This memo describes a search for the biaxial strain in the (001) plane at which AlP (zinc blende) has a longitudinal speed of sound of 8.080 km/s, with a tolerance of 0.007 km/s. The calculations use PBEsol in Quantum ESPRESSO. Calculations are available only at the following settings: -4.5, -3, -1.5 and 0 %.

The first run, at −3 %, gives 8.055 km/s.

Since the result falls short of the target and the direction is not yet known, a further run is made at 0 %, giving 7.933 km/s.

The previous change moved away from the target. A run on the other side, at −4.5 %, gives 8.078 km/s.

The result is close enough to the target, and the search stops after three runs.